This entry seeks, among 11 single layers, one with an effective hole mass of 0.523 mₑ, within 0.040 mₑ. The effective hole mass is calculated for one candidate at a time with rev-vdW-DF2 in VASP.

Earlier calculations give the band gap of each candidate, as listed below.

| candidate | band gap (eV) |
|---|---|
| CdPSe3 | 1.3 |
| BiSbTeSe2 | 0.9 |
| WSe2 | 1.6 |
| Ge5Sn3Se5S3 | 0.8 |
| MgH2O2 | 3.0 |
| Ga4TeSeS2 | 1.3 |
| InSiTe3 | 0.8 |
| Ge2Sn2TeSe3 | 0.7 |
| PtMoSnSe6 | 0.4 |
| Bi2Sb2Te5S | 0.7 |
| InS | 1.8 |

For single layers, earlier results show that the effective hole mass is mostly larger where the band gap is larger. This rule guides which candidate comes next.

The search opens with Ge5Sn3Se5S3, whose effective hole mass comes out as 0.272 mₑ. The value is below the target. A candidate with a larger band gap, BiSbTeSe2 at 0.9 eV, gives 0.467 mₑ. Since the result falls short of the target, CdPSe3 follows, its band gap being larger at 1.3 eV. The result is 0.525 mₑ. With 0.525 mₑ, CdPSe3 meets the target of 0.523 mₑ. The search took three runs.